The aim is an in-plane stress of 2.554 GPa for AlGaSbAs (P3m1), within 0.300 GPa, by changing the biaxial strain in the (0001) plane. Each setting was calculated with PBE+D4, using VASP 6.6.1. Keep in mind that we can only run the calculations at -2, -1, +1 and +2 %, so the answer has to be one of those settings.

At +1 %, the starting point, the result is 1.369 GPa. The current result is too low, and more stretching needs more tensile stress. Putting those two together, the next setting to try was +2 %. It gave 2.636 GPa. This is close enough to the target of 2.554 GPa, and the search ends after two runs. By interpolation between the runs, the setting for exactly 2.554 GPa is about +1.94 %.